## The share of Ag replaced by Cd at which ZnAg (CsCl type) attains a given density

At what share of Ag replaced by Cd does the density of ZnAg (CsCl type) come to 8.213 g/cm³, within 0.060 g/cm³? This is settled by calculations with PBEsol in VASP 6.6.1. Runs could be performed at 0, 37.5, 50, 75 and 100 % and at no other settings.

The search starts at 50 %, which gives 9.060 g/cm³. This is too high, and a single run does not show which way to go, so a second run is made at 0 %. It gives 9.489 g/cm³. The direction was wrong, so 100 %, on the other side, is tried next. It gives 8.234 g/cm³. This is close enough to the target, and three runs suffice.